For Co3NiSi8 (Pm-3m), the pressure is sought at which the volume per atom equals 11.909 Å³ within a tolerance of 0.050 Å³. The calculations are done with SevenNet-0 in SevenNet. Calculations can be carried out only at the following settings: 0, 4, 8, 12 and 16 GPa.

The first run, at 0 GPa, gives 12.954 Å³. With the value too high, the choice of the next setting follows from physics: pressure lowers the volume per atom. The run at 4 GPa gives 12.635 Å³. A straight line through the last two runs reaches the target at about 13.1 GPa. The nearest available setting is 12 GPa, which gives 12.127 Å³. Drawing a straight line through the last two points puts the target near 15.4 GPa. The next run is therefore made at 16 GPa, the nearest available setting, and gives 11.926 Å³. This result is acceptable within the tolerance, which ends the search.